The aim here is to find the biaxial strain in the (001) plane at which Li2TaNbO6 (C2) has a density of 5.280 g/cm³, within 0.020 g/cm³. The calculations use PBE in VASP. We only have calculations at -1.5, -0.75, 0, +0.75 and +1.5 %, so those are the settings to choose from.

The first run, at 0 %, gives 5.082 g/cm³. The value so far is too low. Since stretching a crystal usually lowers its density, the next setting to try is -0.75 %, which gives 5.179 g/cm³. The last two points, joined by a straight line, hit the target at about -1.53 %. At -1.5 %, the nearest setting on offer, the result is 5.275 g/cm³. That counts as a match for the target, and the search ends here after three runs.